We look for the biaxial strain in the (0001) plane that brings the in-plane stress of MnNiP (P-62m) to −3.3 GPa, with a tolerance of 0.3 GPa, using PET-OMat-S calculations in UPET. The runs are restricted to -1.6, -0.8, +0.8 and +1.6 %, and no other settings can be used.

The first run, at +0.8 %, gives 1.8 GPa. The value so far is too high. Since more stretching needs more tensile stress, the next setting should be −1.6 %, which gives −3.1 GPa. As this falls within the tolerance, we stop the search, having made two runs in total.